Screening crystals that contain selenium by band gap

The task: among 11 crystals that contain selenium, find one with a band gap of 1.557 eV, within 0.100 eV. Each candidate is calculated in turn with revPBE in FLEUR MaX-R8.1. All structures come from an earlier relaxation with PBE.

The table lists the known mean atomic mass of each candidate:

| candidate | structure | mean atomic mass (u) |
|---|---|---|
| Pb2TeSe | P3m1 | 155.2 |
| NbBiSe4 | Cmmm | 103.0 |
| Ge2Sn2Te3Se | Cm | 105.6 |
| NaAu3Se2 | P-3m1 | 128.6 |
| K2Se | antifluorite | 52.4 |
| Al2CdSe4 | spinel | 68.9 |
| K8SeS3 | Pm-3m | 40.7 |
| Na8SeS3 | Pm-3m | 29.9 |
| Zn2SeS | P-4m2 | 60.4 |
| Ag8SeS3 | Pm-3m | 86.5 |
| MgZn3Se2S2 | P3m1 | 55.3 |

A rule from earlier results applies to crystals that contain selenium. Those with a higher mean atomic mass mostly have a smaller band gap. So the mean atomic mass guides the choice.

We start with NbBiSe4. The result is 0.000 eV. That is too low. So a crystal with a lower mean atomic mass comes next: K8SeS3, whose mean atomic mass is 40.7 u. It gives 2.469 eV. By a straight line through the last two points, the target needs a mean atomic mass near 63.7 u. Zn2SeS is closest, at 60.4 u, and gives 1.602 eV. The search ends with Zn2SeS. Its value of 1.602 eV lies within the tolerance. Total: three runs.